Task: among 11 films with (11-20) faces that contain arsenic, find one with an electron affinity of 3.73 eV, within 0.03 eV. Method: PBEsol. Program: VASP. One candidate per run. Before these calculations, the structures had been relaxed with PBE.

Earlier calculations give the band gap of each candidate. The table lists them.

```
candidate,crystal structure,film,band gap (eV)
In5AsP4(11-20),R3m,8.5 Å,1.08
Ga3SbAs2(11-20),P3m1,8.4 Å,0.82
Li3As(11-20),P6/mmm,11.3 Å,0.81
B2SbAs(11-20),P3m1,3.6 Å,0.90
Al2AsP(11-20),P3m1,5.9 Å,1.06
GaInSbAs(11-20),P3m1,4.4 Å,1.53
ZnSiAsP(11-20),R3m,3.9 Å,0.48
AlInSbAs(11-20),R3m,6.5 Å,0.21
Al2Ga2SbAs3(11-20),R3m,10.4 Å,0.60
Ga2AsP(11-20),P3m1,7.9 Å,1.50
AlGa2SbAs2(11-20),P3m1,8.4 Å,0.90
```

Guide for the search: in earlier results for films with (11-20) faces that contain arsenic, the electron affinity is mostly smaller where the band gap is larger.

In5AsP4(11-20) is calculated first. The electron affinity is 4.10 eV. Too high. So the next candidate has a larger band gap. This is Ga2AsP(11-20), at 1.50 eV. Result: 3.87 eV. Above the target. Next candidate: GaInSbAs(11-20), with a larger band gap of 1.53 eV. Result: 3.72 eV. It matches 3.73 eV within the tolerance. The search ends with this crystal.